Finding the strain along [11-20] under uniaxial stress that sets the uniaxial stress of Li2TaNbO6 (R-3)

This search determines the strain along [11-20] under uniaxial stress that brings the uniaxial stress of Li2TaNbO6 (R-3) to −2.910 GPa (tolerance 0.700 GPa). Each run is a PBEsol calculation in VASP. Runs are available only at -3, -1.5, +1.5 and +3 %.

At +1.5 %, the starting point, the result is 3.272 GPa.

The last result is too high. Given that more stretching needs more tensile stress, the search continues with −3 %. The result there is −6.662 GPa.

The last two results, joined by a straight line, point to about −1.3 %. We run the nearest available setting, −1.5 %, and obtain −3.321 GPa.

The search is complete after three runs, since this value is within the tolerance.